**Target formation energy in crystals that contain tungsten**

We calculate the formation energy of 12 crystals that contain tungsten one after the other with PBE+D3(BJ) in VASP 6.6.1, until a value lies within 0.020 eV/atom of -0.854 eV/atom. Earlier calculations already provide the mean nearest-neighbour distance for each candidate. These values are:

\begin{tabular}{lr}
\hline
candidate & mean nearest-neighbour distance (Å) \\
\hline
TiWMo2S8 (Pm) & 2.41 \\
TiVWMoS8 (Pmm2) & 2.38 \\
TaW3SeS7 (P3m1) & 2.43 \\
WMoSe3S (P3m1) & 2.49 \\
NbW3Se3S5 (Pm) & 2.45 \\
W4Se5S3 (Cm) & 2.46 \\
WMoTe4 (P-6m2) & 2.72 \\
ReW3Se3S5 (P3m1) & 2.45 \\
WMo3Te2SeS5 (Pm) & 2.46 \\
RuWO4 (P-6m2) & 2.05 \\
VWSe3S (P3m1) & 2.46 \\
W2Mo2Te5SeS2 (Pm) & 2.57 \\
\hline
\end{tabular}

Among crystals that contain tungsten, a larger mean nearest-neighbour distance has mostly gone with a higher formation energy in earlier results, and the search uses this as a guide. First, WMoSe3S is calculated. Its formation energy is -0.708 eV/atom. Since the value is above the target, the next candidate has a smaller mean nearest-neighbour distance: TiWMo2S8 at 2.41 Å, giving -0.914 eV/atom. Linear estimate from the last two results: a mean nearest-neighbour distance of about 2.43 Å. Nearest remaining candidate: TaW3SeS7 (2.43 Å). Result: -0.932 eV/atom. The result for TaW3SeS7 departs from the expected trend, which shows that the mean nearest-neighbour distance is only a rough guide. The search proceeds. To bring the value up, W4Se5S3 is chosen for its larger mean nearest-neighbour distance of 2.46 Å. It yields -0.699 eV/atom. That is too high, so a crystal with a smaller mean nearest-neighbour distance comes next: NbW3Se3S5, with a mean nearest-neighbour distance of 2.45 Å. It gives -0.849 eV/atom. The search therefore ends: this is the crystal sought.